**Al2SbP (P-4m2): adjusting share of Sb replaced by As to reach a set density**

The density of Al2SbP (P-4m2) should come to 3.462 g/cm³, within 0.020 g/cm³. The share of Sb replaced by As that achieves this is sought with PET-MAD-S 1.6 in UPET. The available settings are 0, 33.3, 66.7 and 100 %, and nothing in between can be run.

Run one: 100 %, giving 3.058 g/cm³.

Already at an end of the range, the first run gave a value that is too low. That leaves settings on one side only. Next is 66.7 %, which gives 3.210 g/cm³.

By a linear estimate, the target lies near 11 %. The next run uses the nearest setting, 0 %, and returns 3.471 g/cm³.

This lies within the tolerance. Done in three runs.

Below, each run from the text above appears in sequence.

| share replaced (%) | density (g/cm³) |
|---|---|
| 100 | 3.058 |
| 66.7 | 3.210 |
| 0 | 3.471 |